Looking for the right formation energy among crystals of four elements

The search here runs through 14 crystals of four elements, looking for a formation energy of -1.637 eV/atom within 0.100 eV/atom. Each candidate is calculated in turn with PBE, using GPAW 26.7.0. Each candidate comes with a known mean atomic mass, shown in the following table.

| candidate | structure | mean atomic mass (u) |
|---|---|---|
| Ta2NbBiO10 | Pm | 58.84 |
| Ti3Nb3Al2C4 | P3m1 | 43.69 |
| GaIn2AsP2 | Imm2 | 72.71 |
| RbLaAl2As2 | Pm | 71.36 |
| Ba3SrMn4O12 | P-3m1 | 45.57 |
| CuAgAu2Sn2 | Immm | 133.80 |
| TiCoSi2Ge2 | R3m | 51.37 |
| Zr2HfSiO8 | I-4 | 43.08 |
| BaCaTi2O6 | Imm2 | 36.91 |
| WMoSi2Ge2 | P4/mmm | 80.20 |
| ZrTi2Pb3O9 | Pmm2 | 63.50 |
| Si2SnPbO8 | Pmmm | 42.51 |
| HfZn2AuPd4 | R-3m | 116.49 |
| Sr2HfTaO6 | P4/mcc | 63.07 |

Previous results offer a hint for crystals of four elements: where the mean atomic mass is higher, the formation energy is mostly higher too.

To begin, TiCoSi2Ge2 is calculated. Its formation energy is -0.274 eV/atom. Since the value is above the target, Si2SnPbO8 follows, its mean atomic mass of 42.51 u being lower. It returns -1.585 eV/atom. This is the crystal the search was looking for, found after two runs.